## The density of Zr2TaMoC4 (C2/m) as a function of biaxial strain in the (100) plane

The question considered here is the biaxial strain in the (100) plane at which Zr2TaMoC4 (C2/m) attains a density of 8.56 g/cm³, with a tolerance of 0.04 g/cm³. Calculations with r2SCAN, carried out in VASP, are used to answer it. Calculations are available only at -3, -1.5, 0, +1.5 and +3 %.

Starting at -1.5 %, the calculation gives 9.13 g/cm³.

The value obtained so far is too high. Since stretching a crystal usually lowers its density, the next setting is 0 %, which gives 8.94 g/cm³.

A straight line through the two most recent results suggests the target near +3.0 %. The closest available setting is at +3 %, and there the value is 8.58 g/cm³.

This satisfies the tolerance. The search therefore ends, having required three runs in total.